## Finding the strain along [001] under uniaxial stress that gives Ga2Se3 (Cc) the wanted mean nearest-neighbour distance

The question here is at which strain along [001] under uniaxial stress the mean nearest-neighbour distance of Ga2Se3 (Cc) reaches 2.3833 Å, within 0.0007 Å. We answer it with PET-MAD-S 1.6 calculations in UPET. Runs can only be done at the following settings: -2, -1, 0, +1 and +2 %.

Our first run is at +2 %, with a result of 2.3905 Å.
Given that stretching a crystal usually moves its atoms apart, and with the last value too high, the search moves on to +1 %. That run gives 2.3886 Å.
A straight line through the last two runs reaches the target at about -1.8 %. The nearest available setting is -2 %, which gives 2.3815 Å.
The last two runs, joined by a straight line, point to about -1.2 %. So we take -1 %, the closest available setting, which gives 2.3848 Å.
This search finishes without a setting inside the tolerance. The closest result is 2.3848 Å, from -1 %. The target of 2.3833 Å falls between the results of the neighbouring settings -2 % and -1 %, and a straight-line estimate places it near -1.5 %.